# ZrSiC2 (Cm): finding the pressure that gives a chosen density

At what pressure does the density of ZrSiC2 (Cm) reach 4.883 g/cm³, within 0.008 g/cm³? Calculations with PBE in GPAW answer this question. Only the settings 0, 1.5, 3 and 6 GPa can be computed.

The first run, at 0 GPa, gives 4.848 g/cm³. At this stage the value is too low. Because pressure raises the density, the search moves to 1.5 GPa. The result is 4.888 g/cm³. This value is close enough to the target of 4.883 g/cm³. No further run is needed. Interpolation puts the setting for exactly 4.883 g/cm³ at about 1.31 GPa.